## The biaxial strain in the (0001) plane at which Al6P5N (P31m) reaches a given minimum direct gap

At what biaxial strain in the (0001) plane does the minimum direct gap of Al6P5N (P31m) come to 1.555 eV, within 0.010 eV? This is answered by calculations with PBEsol, carried out in Quantum ESPRESSO 7.5. Within this data set, results can only be looked up at -1.2, 0, +1.2 and +2.4 %.

A first run is made at −1.2 %. It gives 1.596 eV.

The search started at one end of the available settings. That first value is too high, so the remaining candidates all lie on one side, and 0 % comes next. Its result is 1.553 eV.

That lies close enough to the target of 1.555 eV, so no further runs are needed.